Calculations with PBEsol in Quantum ESPRESSO are used to search 11 crystals of 5 elements. The target is a band gap of 1.1 eV, with a tolerance of 0.1 eV. One candidate is calculated at a time.

For each candidate, the formation energy has already been calculated. We collect these values here.

```
candidate                formation energy (eV/atom)
BaSr2Zr2Nb2O12 (R3m)                        -3.1548
Ga4In4TeSe6S (Amm2)                         -0.4451
BaSrZrTiO6 (F-43m)                          -3.3044
MgAl2Ga2CdO8 (Imm2)                         -2.3572
NaCaHfNbO6 (F-43m)                          -2.9538
CsK3Ti2Ag4Te8 (Amm2)                        -0.6698
LiMg2Ag3C4O12 (P1)                          -1.5078
YSc3Ga3In2Sb9 (P31m)                        -0.3177
BaTiSnPbO6 (I-4)                            -2.3453
La3Y3TaNbSe14 (P1)                          -1.4806
Mn2Fe2Co10NiPd (I4/mmm)                      0.0698
```

The choice is guided by a trend. For crystals of 5 elements, those with a higher formation energy mostly show a smaller band gap.

1. We begin with La3Y3TaNbSe14. The result is 0.6 eV.
2. This is too low. The next candidate should have a lower formation energy. We take BaTiSnPbO6, with a formation energy of -2.3453 eV/atom. It gives 2.9 eV.
3. On a linear estimate, the target corresponds to a formation energy of about -1.6686 eV/atom. The nearest remaining candidate is LiMg2Ag3C4O12, with a formation energy of -1.5078 eV/atom. It yields 1.7 eV.

This search closes without a result after three runs. Its guiding rule and the values found so far point to a formation energy above -1.5078 eV/atom and below -1.4806 eV/atom. No candidate left untried lies in that window. The best approach was 0.6 eV, for La3Y3TaNbSe14.